Runs with MACE-MPA-0+D3(BJ) in MACE determine at which biaxial strain in the (111) plane the density of GaAs (Pa-3) equals 5.48 g/cm³, within 0.02 g/cm³. Only the settings -3, -1.5, 0, +1.5 and +3 % are available for runs.

Starting at 0 %, the calculation gives 5.67 g/cm³. The current result is too high, and stretching a crystal usually lowers its density. The next run therefore uses +3 % and yields 5.48 g/cm³. With the result inside the tolerance around the target of 5.48 g/cm³, the search finishes after two runs.